What biaxial strain in the (010) plane gives TiO2 (Pbca) the volume per atom we want?

At which biaxial strain in the (010) plane does the volume per atom of TiO2 (Pbca) reach 10.752 Å³, give or take 0.020 Å³? Calculations with PET-MAD-S 1.6 in UPET can answer that. Only -0.8, 0, +0.8 and +1.6 % are available as settings for the runs.

A first calculation at +1.6 % yields 10.882 Å³.

The value so far is too high. Since stretching a crystal usually gives it more volume, the next setting to try is +0.8 %, which gives 10.803 Å³.

The last two runs, joined by a straight line, reach the target at roughly +0.28 %. So the next run is at 0 %, the nearest setting available, giving 10.723 Å³.

The search ends without a match. Settings 0 % and +0.8 % sit next to each other and bracket the target of 10.752 Å³, but both results miss it by more than the tolerance. Of the two, 0 % comes closer, with 10.723 Å³. Drawing a straight line between them puts the target at roughly +0.29 %.